The task: find the share of Te replaced by P that gives LaTe (rock salt) a volume per atom of 27.64 Å³, within 0.30 Å³. We use LDA in Quantum ESPRESSO. Only the settings 0, 25, 50, 75 and 100 % are available for a run, and the search stays within them.

The first run, at 25 %, gives 30.56 Å³. Too high, and with only one run we cannot yet choose a direction. At 0 %, the second run yields 31.91 Å³. A straight line through the last two runs reaches the target at about 79 %. The nearest available setting is 75 %, and it gives 27.69 Å³. With this value inside the tolerance, no further run is needed.